Target: a lattice parameter c of 10.435 Å for Zr2TiO6 (Immm), within 0.006 Å, to be reached by adjusting the pressure. Runs use PET-OMat-S+D3(BJ) in UPET. Possible settings: 0, 2.5, 5, 7.5 and 10 GPa only.

A first calculation at 0 GPa yields 10.536 Å. Current result too high, and pressure usually shortens the lattice parameters, so the search moves to 2.5 GPa. Result: 10.502 Å. The last two runs give a linear estimate of about 7.4 GPa. Nearest available: 7.5 GPa, with 10.439 Å. Target reached within the tolerance after three runs, so no further runs are needed.